The aim of this part of the work was to locate the biaxial strain in the (001) plane for which the band gap of KTaO3 (cubic perovskite) equals 3.434 eV within a tolerance of 0.020 eV. The calculations were carried out with G0W0@PBE in ABINIT 10.8.3. The crystal structures used in these calculations had been relaxed beforehand with r2SCAN. Since runs are possible only at -2.4, -1.2, 0, +1.2 and +2.4 %, the answer is restricted to these values.

We began at 0 %, where the calculation yields 3.391 eV. The result lies below the target. Because one run alone does not indicate the direction of change, we carried out a second calculation at +1.2 %, which yields 3.288 eV. The previous step took the value further from the target, and the next calculation was therefore made at −1.2 %, on the other side. It yields 3.441 eV. The result is thus within the tolerance, and the search concluded after three runs in total. An interpolation between the calculated points places the exact value of 3.434 eV at approximately −1.03 %.